We look for the pressure that brings the density of states near the Fermi level of V2MoS6 (P4_2/mnm) to 0.656 states/eV per atom, to within 0.005 states/eV per atom, calculating with WC in SIESTA 5.4.2. The geometries were not relaxed in this step, but earlier with r2SCAN. Only the settings 0, 5, 10 and 15 GPa were available for the calculations.

The search begins at 0 GPa, with a result of 0.731 states/eV per atom. Because the starting setting was already at the edge of the range, a result that is too high leaves the search with only one direction to move in. Trying 10 GPa next gives 0.654 states/eV per atom. The result is within the tolerance, so the search is complete after two runs in total.